Calculations with PBEsol in the unnamed plane-wave code locate the pressure at which the mean nearest-neighbour distance of Li3Ag3AsP (P3m1) comes to 2.49 Å, accepting a deviation of 0.01 Å. We compute this quantity only at 0, 5, 10 and 20 GPa.

A first calculation at 0 GPa gives 2.57 Å. The value so far is too high. Since pressure usually brings the atoms closer together, the next run uses 10 GPa, which gives 2.42 Å.

A linear estimate from the last two runs puts the target near 5.3 GPa, so we run at 5 GPa, the closest available setting, and obtain 2.49 Å. The result meets the tolerance, and no further runs are needed.